Target lattice parameter c for LiSbS2 (Pmmm): a search over pressure

The aim of this search is to find the pressure at which the lattice parameter c of LiSbS2 (Pmmm) reaches 7.0898 Å, within 0.0100 Å. Each setting is checked by a calculation with PET-OMat-S in UPET 0.3.1. The available settings are 0, 2, 4 and 8 GPa, and runs at any other setting are not possible.

Starting at 0 GPa, the workflow obtains 7.1538 Å.

The latest result is too high. The next setting is taken from the side indicated by the fact that pressure usually shortens the lattice parameters, so the search proceeds to 2 GPa, where the value is 7.0949 Å.

The value is close enough to the target, and the workflow ends the search at this point.